**Looking through films that contain selenium for a crystal with a given electron affinity**

This search asks which of 12 films that contain selenium reaches an electron affinity of 3.251 eV, within 0.060 eV. The electron affinity is computed for a single candidate at each step, with PBE in Quantum ESPRESSO.

The table below lists the band gap for every candidate, taken from earlier calculations.

| candidate | crystal structure | film | band gap (eV) |
|---|---|---|---|
| ZnIn2Se4(101) | I-42m | 10.5 Å | 1.02 |
| La4Se3N2(100) | Pnnm | 7.2 Å | 1.38 |
| Si2SeO3(0001) | – | 7 Å, Se at the surface | 2.33 |
| Zn4TeSe2S(11-20) | P3m1 | 4.1 Å | 2.75 |
| Cd3TeSeS(010) | Imm2 | 8.8 Å | 1.16 |
| Mg5Se2S3(11-20) | R3m | 8.2 Å | 3.01 |
| BeSe(11-20) | – | 11 Å, Se at the surface | 3.12 |
| GeSn4Te4Se(11-20) | R3m | 8.8 Å | 0.62 |
| Y2Se2S(11-20) | P-6m2 | 8.8 Å | 0.78 |
| SrCo2SeC(100) | I4mm | 3.6 Å | 0.40 |
| Zn4TeSeS2(010) | Cm | 10.1 Å | 1.90 |
| Hg3TeSe2(010) | Imm2 | 6.8 Å | 0.49 |

Earlier results give us a hint for films that contain selenium. Those whose band gap is larger mostly have an electron affinity that is smaller, so we pick candidates with that in mind.

Our first calculation is for GeSn4Te4Se(11-20), and it gives an electron affinity of 3.990 eV. We need to come down, so we try a larger band gap: Si2SeO3(0001) at 2.33 eV, which gives 4.085 eV. With Si2SeO3(0001), the result went the wrong way, so the band gap clearly is not the whole story. We keep searching. With the result above the target, the next choice is BeSe(11-20), which has a larger band gap of 3.12 eV. Its result is 2.908 eV. Linear estimate from the last two results: a band gap of about 2.89 eV. The nearest remaining candidate is Mg5Se2S3(11-20), with 3.01 eV, and it gives 3.290 eV. That meets the target of 3.251 eV, and this crystal is the one we were after.